Finding the biaxial strain in the (110) plane that gives ZnS (zinc blende) a chosen strain normal to the plane

At which biaxial strain in the (110) plane does the strain normal to the plane of ZnS (zinc blende) come to -1.263 %? The tolerance is 0.100 %. To answer this, I ran PBEsol+D3(BJ) calculations in SIESTA 5.4.2. Results can be computed for -1.5, -0.75, +0.75 and +1.5 %, but not for any other setting.

I started at +0.75 %. This gives -0.621 %. So far the result is too high. Since a crystal that is stretched in a plane usually gets thinner across it, the next setting should be +1.5 %. The run with +1.5 % gives -1.248 %. This result is within the tolerance of the target. The search ends here.